The task is to find, among 16 crystals of three elements, one with an electronic permittivity of 6.25 ± 0.20. Candidates are calculated one after another with r2SCAN in the unnamed code.

Before the search starts, the band gap of the candidates is already available from earlier calculations. The values are collected here.

```
candidate  structure  band gap (eV)
YGa2N3         P-3m1            1.6
Zn3BeSe4       P-43m            2.5
BPO4             I-4            8.3
ScNbO4          P2/c            4.0
LiLaO2      P6_3/mmc            3.6
ZrP2S6        P4_2/m            1.9
LiAlSe2        I-42d            3.5
Sn2SeS3           C2            2.1
AlGa2N3         Imm2            3.0
InHO2         Pmn2_1            2.5
TaHO3           R-3c            2.9
Al5GaP6         Pmm2            1.9
Al3As2P         Imm2            1.8
HfSi7C8           Pm            2.1
Ge2SeS3           C2            2.6
ZrSnO3           R3m            3.2
```

A guide for the search comes from earlier results for crystals of three elements. Within this group, a larger band gap mostly goes with a lower electronic permittivity. Starting with HfSi7C8, the calculated electronic permittivity is 7.73. Since the value is too high, the next crystal should have a larger band gap. The choice is LiAlSe2, at 3.5 eV, and it yields 4.57. From the last two points, a straight line suggests a band gap of about 2.8 eV. Among those left, TaHO3 is closest at 2.9 eV. Its result is 5.98. A straight line through the last two results puts the target at a band gap of about 2.8 eV. Of the remaining candidates, Ge2SeS3 comes nearest (2.6 eV), and it gives 5.60. The rule of thumb fails for Ge2SeS3, whose result moved away from the target. The band gap is not all that counts, and further candidates are tried. Because the last result falls short of the target, Zn3BeSe4 is taken next for its smaller band gap of 2.5 eV. Its result is 6.17. With this the search is complete. This crystal meets the target of 6.25 within the tolerance.